### The minimum direct gap of LaYO3 (P-3m1) as a function of biaxial strain in the (0001) plane: locating a target value

Our question concerns LaYO3 (P-3m1): which biaxial strain in the (0001) plane yields a minimum direct gap of 4.406 eV within 0.006 eV? We proceed by running r2SCAN+D3(BJ) calculations in the unnamed plane-wave code. Structural relaxation was carried out earlier with LDA and not repeated for these calculations. Calculations are available only at -1.6, -0.8, 0, +0.8 and +1.6 %, so the answer has to be one of these settings.

The first run, at +1.6 %, gives 4.314 eV. Too low at the outermost setting: the remaining candidates all lie on one side. Moving to 0 %, we obtain 4.374 eV. Drawing a straight line through the last two results, we expect the target near -0.85 %. We therefore run at -0.8 %, the closest available setting, and obtain 4.407 eV. We have thus reached 4.406 eV within the tolerance, and the search finishes here.